This search looks for the share of B replaced by Ga that brings the formation energy of InB2N3 (P6_3/mcm) to -0.5713 eV/atom, to within 0.0300 eV/atom, using rev-vdW-DF2 in VASP. Because runs can only be performed at 0, 25, 50, 75 and 100 %, the question comes down to choosing among these settings.

To begin with, a run at 50 % gives -0.2733 eV/atom.

Since the value is too high and the direction is not yet known, a second run is made at 100 %. It yields 0.0403 eV/atom.

Fitting a straight line to the last two points puts the target near 2 %. At 0 %, the nearest setting available, the result is -0.5726 eV/atom.

This result is close enough to the target of -0.5713 eV/atom, and the search stops.

Gathered in one place, the runs look like this, listed from first to last.

| share replaced (%) | formation energy (eV/atom) |
|---|---|
| 50 | -0.2733 |
| 100 | 0.0403 |
| 0 | -0.5726 |